A survey of crystals that contain mercury for a chosen effective hole mass

Our goal is an effective hole mass of 0.28 mₑ, within 0.02 mₑ, and the candidates are 12 crystals that contain mercury. Each is calculated separately with r2SCAN using VASP. The structures used here were not relaxed with the same method but had been relaxed beforehand with PBE. The band gap of every candidate is already known from earlier calculations, as the following table shows.

```
candidate             band gap (eV)
Cd3Hg2SeS4 (R3m)               0.35
Zn2CdHgSe4 (P-42m)             0.69
Cu6Hg3As4S12 (R3)              0.45
Cd3HgSe2S2 (Pm)                0.72
Hg3WPb3Sb2O14 (P321)           2.08
Be2HgS3 (P6_3mc)               1.37
Cd3HgSeS3 (Pm)                 0.84
Zn4HgTeSe4 (Imm2)              0.80
Cd5HgTe6 (P3m1)                0.60
Cd2Hg2SeS3 (Pmm2)              0.30
Cd3HgSe3S (Pm)                 0.56
Zn4HgS5 (R3m)                  1.25
```

Since earlier results for crystals that contain mercury show that a larger band gap mostly goes with a larger effective hole mass, the band gap of each candidate serves as a guide in choosing which one to try. The search begins with Cd2Hg2SeS3, which yields 0.13 mₑ. Being below the target, the result points toward a larger band gap, so we calculate Cd3HgSe3S (0.56 eV) and find 0.18 mₑ. If the last two results are joined by a straight line, the target falls at a band gap of about 1.08 eV. The nearest candidate still available is Zn4HgS5, at 1.25 eV, with a result of 0.54 mₑ. The linear estimate based on the two most recent results is a band gap of about 0.75 eV. Cd3HgSe2S2 comes closest among the remaining crystals, at 0.72 eV, and gives 0.23 mₑ. From the last two points, a straight line reaches the target at a band gap of about 0.81 eV. We therefore calculate Zn4HgTeSe4, whose band gap of 0.80 eV is closest, and obtain 0.21 mₑ. The calculation for Zn4HgTeSe4 goes against the rule of thumb, since the result moved away from the target. Other factors besides the band gap matter, but we continue the search. Because the last value is too low, the next candidate should have a larger band gap. Cd3HgSeS3, at 0.84 eV, is chosen and yields 0.27 mₑ. With that, the search is over, since this crystal matches the target within the tolerance after six runs.